The question is: what share of Se replaced by Te brings the lattice parameter a of Sn4Se3S5 (R3m) to 7.5726 Å, to within 0.0080 Å? The calculations use MACE-MPA-0 in MACE 0.3.16. Runs can be done at 0, 33.3, 66.7 and 100 %, and at no other setting.

The first setting tried is 100 %, which gives 7.6976 Å. The result of the first run, made at the edge of the range of settings, was above the target. This leaves settings on one side only. Of these, 33.3 % is run next, with the result 7.5750 Å. This lies within the tolerance around the target, and the search is complete after two runs.